**Finding the biaxial strain in the (110) plane that gives BaS3 (P-42_1m) a chosen minimum direct gap**

We want to know the biaxial strain in the (110) plane at which BaS3 (P-42_1m) has a minimum direct gap of 2.274 eV, to within 0.010 eV. The runs below were done with mBJ in VASP 6.6.1. Before these calculations, all structures had been relaxed with PBEsol. Calculations are available only at the following settings: -3, -2, -1 and 0 %.

The first run, at -1 %, gives 2.246 eV. Too low. Since one point says nothing about the direction, we make a second run at 0 %, which gives 2.295 eV. No setting reaches the target. The neighbouring settings -1 % and 0 % give results on either side of 2.274 eV, but neither is within the tolerance. The closer one is 0 %, with 2.295 eV. A straight line between the two results reaches 2.274 eV at about -0.4 %.